**Search among films with (010) faces for a given electron affinity**

Target: an electron affinity of 3.36 eV within 0.10 eV, among 11 films with (010) faces. Each candidate is calculated in turn with r2SCAN in the unnamed code.

Each candidate's band gap is already known from earlier calculations:

\begin{tabular}{lrrr}
\hline
candidate & crystal structure & film & band gap (eV) \\
\hline
LiCoF4(010) & P2\_1/c & 4.8 Å & 1.2 \\
Mg6Se5S(010) & C2/m & 17.2 Å & 1.8 \\
HgP4(010) & P2\_1/c & 15.6 Å & 0.7 \\
InAgS2(010) & Pna2\_1 & 8.2 Å & 1.6 \\
YS2(010) & C2/m & 4.3 Å & 2.4 \\
Al2GaIn3N6(010) & Cm & 10.0 Å & 1.1 \\
AlGaIn2Sb4(010) & Cm & 4.5 Å & 1.4 \\
PbO2(010) & Pbcn & 11.9 Å & 0.5 \\
In3AsP2(010) & Imm2 & 18.9 Å & 1.0 \\
SiGe5(010) & Imm2 & 12.1 Å, H-capped & 1.1 \\
Cu2SiSe3(010) & Cc & 17.4 Å & 0.5 \\
\hline
\end{tabular}

The search is guided by earlier results for films with (010) faces: where the band gap is larger, the electron affinity is mostly smaller.

1. Starting with HgP4(010): electron affinity 4.43 eV.
2. Above the target, so a larger band gap is tried next. LiCoF4(010), at 1.2 eV, gives 7.08 eV.
3. The result for LiCoF4(010) runs against the rule of thumb, showing that more than band gap matters. The search continues. With the result too high, the next choice is Mg6Se5S(010), which has a larger band gap (1.8 eV). The calculation gives 3.40 eV.

This crystal is the one looked for, and the search ends here.